Target: a mean nearest-neighbour distance of 2.175 Å for Sc3AlInN5 (Cm), within 0.001 Å. Setting varied: biaxial strain in the (100) plane. Each run is calculated with PBE in VASP. Calculations can be performed at 0, +1.2, +2.4 and +3.6 % only.

The initial run is made at +1.2 % and gives 2.180 Å. The value is above the target, and the direction is not yet known. A second run is made at +2.4 %, giving 2.175 Å. This value is close enough to the target, and the search stops here.